# Screening crystals of space group R-3 that contain oxygen for a wanted band gap

Using G0W0@PBE in VASP 6.6.1, we calculate the band gap of 11 crystals of space group R-3 that contain oxygen one by one until one comes within 0.100 eV of 4.292 eV. The structures used here come from an earlier relaxation with PBE.

Known mean atomic mass of the candidates:

```json
[
  {"candidate": "MgGeO3", "mean atomic mass (u)": 29.0},
  {"candidate": "MgTiO3", "mean atomic mass (u)": 24.0},
  {"candidate": "Ba2LaSbO6", "mean atomic mass (u)": 63.1},
  {"candidate": "Al3GaO6", "mean atomic mass (u)": 24.7},
  {"candidate": "Y2AlGaO6", "mean atomic mass (u)": 37.1},
  {"candidate": "La2AlBiO6", "mean atomic mass (u)": 61.0},
  {"candidate": "CaSnB2O6", "mean atomic mass (u)": 27.6},
  {"candidate": "MgSnO3", "mean atomic mass (u)": 38.2},
  {"candidate": "LiNbO3", "mean atomic mass (u)": 29.6},
  {"candidate": "Li2TaNbO6", "mean atomic mass (u)": 38.4},
  {"candidate": "MgSiO3", "mean atomic mass (u)": 20.1}
]
```

To choose among the candidates, we lean on earlier results for crystals of space group R-3 that contain oxygen. In those, a higher mean atomic mass mostly came with a smaller band gap.

1. Our first calculation is for LiNbO3. The result is 5.711 eV.
2. That is too high. The next candidate, MgSnO3, has a higher mean atomic mass (38.2 u) and gives 4.257 eV.

So this crystal matches within the tolerance, and the search stops here.